Finding the biaxial strain in the (001) plane that gives PtIrSi2 (Pmn2_1) a target in-plane stress

We want the in-plane stress of PtIrSi2 (Pmn2_1) to come to -4.013 GPa, give or take 0.800 GPa, and we look for the biaxial strain in the (001) plane that does this. Each run is a PBEsol calculation in Quantum ESPRESSO. We can only run the calculation at the following settings: -2, -1, +1 and +2 %.

We begin with +1 %, which gives 3.675 GPa.

So far the result is too high. We know that more stretching needs more tensile stress, and this tells us which side to move to. The next setting is -1 %, and it gives -4.022 GPa.

That is within the tolerance, and the search ends here.